**Density of states near the Fermi level of WMoSi4 (C2/m) as a function of thickness of a film with (100) faces**

Goal: find the thickness of a film with (100) faces at which the density of states near the Fermi level of WMoSi4 (C2/m) equals 0.545 states/eV per atom to within 0.040 states/eV per atom. Method: PBEsol calculations in VASP 6.6.1. The available settings are 3.9, 7.8, 11.7 and 15.6 Å. Values between them cannot be run.

We start at 15.6 Å. The result is 0.301 states/eV per atom. The result of the first run, made at the edge of the range of settings, was below the target. This leaves settings on one side only. Of these, 7.8 Å is run next, with the result 0.561 states/eV per atom. No further runs are needed, because this value is within the tolerance. In total, the search took two runs.